The question for GeSb2Te3Se (Imm2) is this: at which pressure does its mean nearest-neighbour distance come to 2.771 Å, within 0.001 Å? Calculations with PBEsol in VASP will tell us. In answering this, we are restricted to the settings at which a run can be made, namely 0, 1, 2 and 3 GPa.

The first run, at 0 GPa, gives 2.780 Å. So far the result is too high. Physics tells us that pressure usually brings the atoms closer together, and following that hint we move to 1 GPa, where the value comes out at 2.775 Å. A linear estimate from the last two runs places the target near 1.8 GPa. The nearest setting we can use is 2 GPa, and there the calculation gives 2.771 Å. This meets the target of 2.771 Å within the tolerance, which brings the search to an end.